We want the volume per atom of NaLiTa2O6 (R3) to be 11.720 Å³, within 0.009 Å³. The question is which strain along [0001] under uniaxial stress gives this. Calculations with MACE-MPA-0 in MACE 0.3.16 answer it. Calculations are available only at -1.5, -0.75, 0, +0.75 and +1.5 %.

We start at +1.5 %. The result is 11.806 Å³. We have a value that is too high. It is known that stretching a crystal usually gives it more volume. This points to 0 % as the next setting. That run gives 11.716 Å³.

This is within the tolerance, so the search ends. Between the runs, interpolation puts the exact value of 11.720 Å³ at about +0.067 %.